Candidate search by minimum direct gap across crystals of three elements

Using VASP 6.6.1 with mBJ, 11 crystals of three elements are screened one at a time for a minimum direct gap of 2.717 eV, within 0.200 eV. Before these calculations, all structures were relaxed using PBEsol.

Listed below is the mean atomic mass of each candidate, known in advance.

<table>
<tr><th>candidate</th><th>structure</th><th>mean atomic mass (u)</th></tr>
<tr><td>Al2GaP3</td><td>I-4m2</td><td>36.10</td></tr>
<tr><td>ScAlO3</td><td>Cm</td><td>23.99</td></tr>
<tr><td>ZnPbS2</td><td>P3m1</td><td>84.17</td></tr>
<tr><td>GaInO3</td><td>P6_3/mmc</td><td>46.51</td></tr>
<tr><td>GaAlSb2</td><td>R3m</td><td>85.06</td></tr>
<tr><td>Na2ZnSe2</td><td>Ibam</td><td>53.86</td></tr>
<tr><td>LaAsO4</td><td>I4_1/a</td><td>46.30</td></tr>
<tr><td>Cs3Ca2Cl7</td><td>I4/mmm</td><td>60.59</td></tr>
<tr><td>SiSn3O8</td><td>C2/m</td><td>42.68</td></tr>
<tr><td>TiCu4S4</td><td>I-42m</td><td>47.81</td></tr>
<tr><td>GaIn5N6</td><td>P3m1</td><td>60.66</td></tr>
</table>

Among crystals of three elements, a higher mean atomic mass has mostly gone with a smaller minimum direct gap in earlier results, and the search uses this as a guide.

Run 1: GaIn5N6, with 0.960 eV. The value is below target. A lower mean atomic mass should help, so SiSn3O8 (mean atomic mass 42.68 u) was run next and gives 2.832 eV. That matches the target of 2.717 eV, and the search ends after two runs.